Goal: find the thickness of a film with (10-10) faces at which the minimum direct gap of BP (wurtzite) equals 1.53 eV to within 0.02 eV. Method: PBE+D4 calculations in CP2K. The structures used here are not relaxed with the same method. They were relaxed earlier with PBEsol. Only the following settings can be used in a run: 8.3, 11, 13.8 and 16.5 Å.

Starting at 11 Å, the calculation gives 1.59 eV. The result is too high, and one point does not give a direction. A second run at 16.5 Å gives 1.46 eV.

The results at 11 Å and 16.5 Å enclose the target. A run at 13.8 Å, between them, gives 1.53 eV. No further runs are needed, because this value is within the tolerance. In total, the search took three runs.